# Looking through crystals that contain oxygen for a target elastic constant C12

Using MACE-MPA-0+D3(BJ) in MACE 0.3.16, we search 8 crystals that contain oxygen for one with an elastic constant C12 of 74.06 GPa, allowing a deviation of 5.00 GPa. Candidates are calculated one at a time.

We start from the volume per atom of each candidate, which earlier calculations have already provided:

| candidate | volume per atom (Å³) |
|---|---|
| Bi2IBrO2 (P4mm) | 22.005 |
| YAlO3 (R32) | 11.509 |
| MgSn3O4 (P4mm) | 17.677 |
| Na2TlAgO2 (I4mm) | 17.367 |
| Ba6Na2BiAsO12 (R-3) | 16.706 |
| Mg4Zn3O7 (R-3m) | 9.616 |
| RbKSn2O3 (R-3m) | 23.077 |
| HfGeO4 (P-42_1m) | 10.940 |

We can narrow the search with a trend seen in earlier results for crystals that contain oxygen: those with a larger volume per atom mostly have a lower elastic constant C12. The first candidate is RbKSn2O3, with an elastic constant C12 of 20.58 GPa. The value lies below the target. We therefore choose a crystal with a smaller volume per atom, namely MgSn3O4 (17.677 Å³), which gives 85.10 GPa. Too high. The next choice is Bi2IBrO2, with a larger volume per atom of 22.005 Å³, and it yields 51.14 GPa. The search ends without finding the crystal. As the rule guiding the search and the results so far suggest, its volume per atom should be between 17.677 Å³ and 22.005 Å³. No candidate that has not yet been tried lies in this interval. Of the crystals computed, MgSn3O4 gave the closest value, 85.10 GPa.